This section follows a search for the biaxial strain in the (010) plane that brings the minimum direct gap of FeRuS4 (P2/m) to 0.982 eV, with a tolerance of 0.007 eV, based on PBE runs in GPAW with local orbitals. The calculations start from structures that had already been relaxed with PBEsol. Runs are available at 0, +0.5, +1 and +1.5 % and at no other settings, which means the setting in question can only be one of these.

Starting at 0 %, the calculation gives 1.135 eV.

The first run sat at one end of the available settings, and its value came out too high. That left settings on one side only, so the search moved to +1 %, which gave 1.041 eV.

A straight line through the last two runs reaches the target at about +1.63 %, so the nearest available setting, +1.5 %, is taken next and gives 0.986 eV.

The result is within the tolerance of the target, which concludes the search.

Taken together, the runs described above are summarized below in the order of their execution.

```
strain (%)  minimum direct gap (eV)
0                             1.135
1                             1.041
1.5                           0.986
```